# A target Young's modulus among crystals that contain aluminium

Suppose we want a crystal with a Young's modulus of 181.75 GPa, give or take 6.00 GPa, among 14 crystals that contain aluminium. We calculate the Young's modulus of the candidates one by one with SevenNet-l3i5, using SevenNet 0.13.0. For each candidate, the mean nearest-neighbour distance is known from previous calculations. These values are collected here.

```
candidate          mean nearest-neighbour distance (Å)
Ti3V3Al2C4 (P3m1)                               2.1728
ScHf3Al12 (P4mm)                                2.8398
AlGa2InO6 (P-3m1)                               1.9814
Sc2ZnAl (P4/mmm)                                2.8897
Li2AlGaO4 (Pc)                                  1.8479
Ti4AlW2Sn (R-3m)                                2.7051
YAlGa2O6 (R3)                                   1.9686
Al2BiP (R-3m)                                   2.6768
ZrAlIr4 (F-43m)                                 2.7548
Al8CuPtRu6 (Pmmm)                               2.5725
Mg2AlGa3O8 (R-3m)                               1.9709
ScAlGaInO6 (Cm)                                 1.8805
AlB2N3 (Imm2)                                   1.6271
AlGa2In2P5 (Cm)                                 2.4168
```

Earlier results for crystals that contain aluminium show that those with a larger mean nearest-neighbour distance mostly have a lower Young's modulus. We used this to guide our choice of candidates. Our first choice is Ti4AlW2Sn, with a calculated Young's modulus of 34.54 GPa. This is too low, so we next take a crystal with a smaller mean nearest-neighbour distance: AlGa2InO6, whose mean nearest-neighbour distance is 1.9814 Å. It gives 178.86 GPa. So this is the crystal that was sought, and the search ends at this point.